**Target lattice parameter c of Ga3SbAs2 (Imm2) and the corresponding share of Ga replaced by Al**

We require the share of Ga replaced by Al that brings the lattice parameter c of Ga3SbAs2 (Imm2) to 5.8542 Å (tolerance 0.0004 Å). Runs were made with SIESTA at the AM05 level. Only the settings 0, 33.3, 50, 83.3 and 100 % are available for calculation.

At 100 % the result is 5.8600 Å.
Because the first setting was at the edge of the range and its value was too high, the remaining settings all lie in one direction. 50 % follows and returns 5.8554 Å.
The last two runs, joined by a straight line, point to about 37 %. The run at 33.3 %, the nearest available, gives 5.8543 Å.
That lies within tolerance, and no further runs are needed.